For Cu2SnS3 (Cc), we look for the biaxial strain in the (001) plane that brings the in-plane stress to −1.462 GPa, allowing a tolerance of 0.300 GPa. Each run is a calculation with PBE in VASP. We should keep in mind that runs can only be made at the following settings: -2.4, -1.2, +1.2 and +2.4 %.

We begin at −2.4 % and obtain −3.163 GPa. The value so far is too low. Since more stretching needs more tensile stress, the next setting should lie on the side this indicates, and so we take +1.2 %, which gives 1.487 GPa. From a linear estimate based on the last two runs, the target should lie near −1.1 %. The run at −1.2 %, as close as the settings allow, gives −1.566 GPa. That meets the tolerance, and we can stop after three runs.